We have 10 crystals of space group P-3m1 and want the one whose formation energy is −1.8425 eV/atom, give or take 0.0400 eV/atom. Each candidate is calculated separately with PBE in VASP. The mean atomic mass of each candidate, known in advance, is listed here.

| candidate | mean atomic mass (u) |
|---|---|
| ZrNb5N6 | 53.3 |
| ErHfNi4 | 96.8 |
| Cs2CoNiCl6 | 59.6 |
| Mg3As2 | 44.6 |
| SnSiO4 | 35.1 |
| MgMn2Te3 | 86.2 |
| Be2AlNi3 | 36.8 |
| HfTiFe4 | 75.0 |
| Al6Co2AgIr3 | 80.4 |
| Au2Ge2Se5 | 103.8 |

Looking at earlier results for crystals of space group P-3m1, the ones with a higher mean atomic mass mostly show a higher formation energy, so the mean atomic mass serves as a guide in the choice. For Au2Ge2Se5, the first one tried, the formation energy is −0.0493 eV/atom. Too high. A lower mean atomic mass should help, so Be2AlNi3 is next, with a mean atomic mass of 36.8 u, and it gives −0.4756 eV/atom. The result is above the target, so I moved to a crystal with a lower mean atomic mass, namely SnSiO4 (35.1 u). That gives −1.8403 eV/atom. So this crystal is the one, found after three runs.